The aim is to find the biaxial strain in the (0001) plane at which the density of SrCeO3 (P3m1) reaches 5.99 g/cm³, to within 0.01 g/cm³. This is determined from calculations with MACE-MPA-0 in MACE 0.3.16. The settings open to calculation are limited to -3, -2, -1 and 0 %.

The first run, at -1 %, gives 5.88 g/cm³. At this stage the result is too low. It is known that stretching a crystal usually lowers its density, so the search moved to -2 %, which gave 5.93 g/cm³. A straight line through the last two runs reaches the target at about -3.2 %. The nearest available setting is -3 %, which gives 5.99 g/cm³. As this is within the tolerance around the target, the search ends.